The aim was to find the biaxial strain in the (001) plane that brings the band gap of NaZnF3 (Pnma) to 4.445 eV, within a tolerance of 0.008 eV, on the basis of r2SCAN+rVV10 calculations carried out in VASP. All calculations were carried out on structures that had been relaxed beforehand using r2SCAN. Runs can be carried out only at -3, -1.5, 0, +1.5 and +3 %, with no intermediate settings.

A first calculation at -3 % gives a value of 4.609 eV. With the first run placed at one end of the range of settings and its result too high, all remaining candidates lie on a single side. Among them, -1.5 % comes next, and it gives 4.591 eV. The value approaches the target but does not yet reach it. Going further, to +1.5 %, gives 4.499 eV. A straight line through the last two runs reaches the target at about +3.3 %. The nearest available setting is +3 %, which gives 4.448 eV. The target is met at +3 %, where we obtain 4.448 eV, after a total of four runs.